Which of 12 films that contain cadmium comes to an electron affinity of 5.07 eV, within 0.09 eV, was determined through successive r2SCAN calculations in VASP 6.6.1, one candidate per run. All calculations start from geometries that had been relaxed with PBEsol. For each candidate, the band gap had already been calculated. These values are as follows.

```
candidate,crystal structure,film,band gap (eV)
ZnCdO2(11-20),–,"8 Å, Cd at the surface",1.1
ZnCd3Ge4N8(010),–,"14 Å, Zn at the surface",1.4
Li2CdSiO4(100),C2/m,9.6 Å,2.5
CdHg2Te2S(010),–,"14 Å, S at the surface",0.4
MgCdSe2(110),I-42d,17.0 Å,2.4
CdO(110),zinc blende,7.2 Å,0.9
MgCdTe2(110),I-42d,9.1 Å,2.5
SrCd2SbP(11-20),–,"9 Å, P at the surface",0.9
CdHgTeS(11-20),P3m1,8.7 Å,1.6
MgCd4Te3Se2(100),I-4m2,9.0 Å,1.9
MnCdTe2(11-20),P3m1,9.0 Å,1.2
CdGeN2(010),–,"14 Å, Cd at the surface",1.4
```

Earlier results for films that contain cadmium show that those with a larger band gap mostly have a smaller electron affinity, and this trend guided the choice.

Starting with Li2CdSiO4(100), the calculation gives an electron affinity of 0.57 eV. The result lies below the target, and the search moves to a smaller band gap. For CdHg2Te2S(010) (0.4 eV) the calculation yields 5.02 eV. Its result meets the target of 5.07 eV within the tolerance, which identifies it as the crystal sought.